### Notes on pressure and the target lattice parameter c of TaSbO5 (Cmcm)

Goal for TaSbO5 (Cmcm): find the pressure that gives a lattice parameter c of 7.459 Å, to within 0.005 Å. Runs are done in VASP at the PBE level. Calculations are limited to 0, 1.5, 3, 4.5 and 6 GPa.

Run 1, at 0 GPa, yields 7.514 Å. Current value too high. As pressure usually shortens the lattice parameters, 1.5 GPa is the setting to try now. It gives 7.489 Å. The last two runs, joined by a straight line, put the target near 3.3 GPa. Next is 3 GPa, the nearest available, with 7.462 Å. This meets the target of 7.459 Å. Search ends.